Which of 14 single layers reaches an effective electron mass of 2.7 mₑ within 0.1 mₑ? I address this with PBE calculations in CP2K, one candidate after another. For each candidate, earlier calculations provide the band gap, which I list below.

```
candidate     band gap (eV)
ScBCO                   0.4
La2Bi2SeS3O2            0.7
InBCO                   0.8
InBi2SbS6               1.0
Sr5SnO6                 1.0
GeBi2Te3Se              0.6
TaVMoO8                 1.4
CaHI                    3.8
InBi2SbTe6              0.4
In4N3Cl3                0.8
InGe2SbS5               0.9
ScGe2SbS5               0.9
Ta2MoO8                 1.8
TiO2                    3.4
```

Earlier results for single layers show that those with a larger band gap mostly have a larger effective electron mass. I use this trend to guide the choice of the next candidate.

I start with InBi2SbTe6, whose effective electron mass comes out as 0.3 mₑ.

Too low. A crystal with a larger band gap comes next, namely TiO2 at 3.4 eV, which gives 2.7 mₑ.

I therefore take this crystal as the one I was looking for, since its result meets the target within the tolerance. In total I made two runs.